**Searching crystals of three elements for one with the wanted density**

Here is how I searched 12 crystals of three elements for a density of 6.0 g/cm³, to within 0.1 g/cm³. Each candidate was calculated separately with PBE+D3(BJ) in CP2K. I already had the mean atomic mass for all of them:

```
candidate        mean atomic mass (u)
SnTeO4 (Cmmm)                   51.72
CaCdSb (P-62m)                  91.42
ZnGeO3 (C2/m)                   37.20
In4Bi3Sb (I4mm)                151.00
Ba2BrN (R-3m)                   92.14
SiGeO4 (C222_1)                 27.45
Sb4Te3S3 (C2/m)                 96.60
Mg4CdO5 (I4/m)                  28.96
CaHgCl4 (P-4m2)                 63.74
In2CS (P3m1)                    68.43
GePbAs2 (P3m1)                 107.42
Al4As3P (I-42m)                 45.46
```

Earlier results for crystals of three elements show that those with a higher mean atomic mass mostly have a higher density, so I used that to guide my choice.

I began with ZnGeO3 and found a density of 5.7 g/cm³.

Too low. Next I took Al4As3P, whose mean atomic mass is higher (45.46 u), and got 3.4 g/cm³.

With Al4As3P I ended up further from the target, which the rule of thumb didn't predict. Other factors besides mean atomic mass must matter. I kept going. As the last result was too low, the search moved to a higher mean atomic mass and took Sb4Te3S3 (96.60 u), giving 5.6 g/cm³.

A straight line through the last two results puts the target at a mean atomic mass of about 105.90 u. Of the crystals left, GePbAs2 comes nearest (107.42 u), and it gave 5.9 g/cm³.

So this is the crystal I was looking for, and I stopped after four runs.